## The minimum direct gap of crystals of space group R3m that contain sulfur and the search for a target value

Which of 11 crystals of space group R3m that contain sulfur has a minimum direct gap of 2.354 eV, within 0.060 eV? To answer this, the minimum direct gap was calculated one candidate at a time using HSE06 in VASP. For each of the candidates, the volume per atom had already been calculated previously, and the values are listed below.

```
candidate   volume per atom (Å³)
ScInS2                     22.76
CuSiPS                     17.83
Zn4CdSe3S2                 22.92
Mg2Zn2SeS3                 22.07
ZnS                        20.05
ZnHg2PbS4                  26.42
Zn3Cd2Se4S                 24.70
MgZn3Se2S2                 22.21
MgHg3Se2S2                 26.90
ZnAl4As4S                  22.34
MgCd3Se2S2                 26.51
```

Earlier results for crystals of space group R3m that contain sulfur show that those with a larger volume per atom mostly have a smaller minimum direct gap, and this trend was used to guide the choice of candidates. The first candidate is ZnS, whose minimum direct gap comes out as 3.345 eV. The value is above the target, so the search moves to a candidate with a larger volume per atom. This is Zn4CdSe3S2, whose volume per atom is 22.92 Å³, and it gives 2.356 eV. Since this result lies within the tolerance, this crystal is the one being looked for, and the search was complete after two runs.